For WSnO5 (I4mm), the aim is a lattice parameter c of 8.854 Å within 0.050 Å, reached by varying the pressure. The runs use LDA in the unnamed code. Runs can be carried out at 0, 3, 6 and 12 GPa, and at no other setting.

At 12 GPa, the initial run gives 8.313 Å.

It is known that pressure usually shortens the lattice parameters. As the result so far is too low, the search moves to 3 GPa, where the value is 9.047 Å.

The last two runs, joined by a straight line, point to roughly 5.4 GPa. At 6 GPa, the closest setting that can be used, the result is 8.840 Å.

The target of 8.854 Å is thereby met within the tolerance, and the search ends after three runs.